## Crystals of space group Pmmm screened for a prescribed volume per atom

Among 9 crystals of space group Pmmm, the one with a volume per atom of 10.92 Å³, within 0.40 Å³, is sought. The volume per atom is calculated with PBE in VASP 6.6.1 for one candidate at a time. The candidates are listed below together with their mean atomic mass, which is known beforehand.

| candidate | mean atomic mass (u) |
|---|---|
| Al2InN3 | 35.1 |
| Zr2H3 | 37.1 |
| AlSiN | 23.0 |
| Ga2PN | 46.1 |
| NbBiF | 107.0 |
| Hg2O | 139.1 |
| SnTe | 123.2 |
| TiAs3Te | 80.0 |
| KBe7 | 12.8 |

In earlier results for crystals of space group Pmmm, the volume per atom is mostly larger when the mean atomic mass is higher. The selection of candidates is based on this.

A first calculation is made for AlSiN, yielding 16.41 Å³. A lower mean atomic mass is sought in the next candidate because the last result lies above the target. This leads to KBe7, with 12.8 u, which gives 11.15 Å³. The search ends here, since this crystal reaches the target of 10.92 Å³ within the tolerance after two runs.